# Setting the volume per atom of Ti5AlRuC3 (R3m) by adjusting the strain along [0001] under uniaxial stress

Aim: find the strain along [0001] under uniaxial stress at which Ti5AlRuC3 (R3m) has a volume per atom of 12.72 Å³, within 0.01 Å³, using r2SCAN in VASP. The only available settings are 0, +1, +2 and +3 %.

The search starts at 0 %, which gives 12.64 Å³.

Because stretching a crystal usually gives it more volume, a value that is too low points to +1 % as the next setting. It gives 12.71 Å³.

With this result inside the tolerance, the search is complete.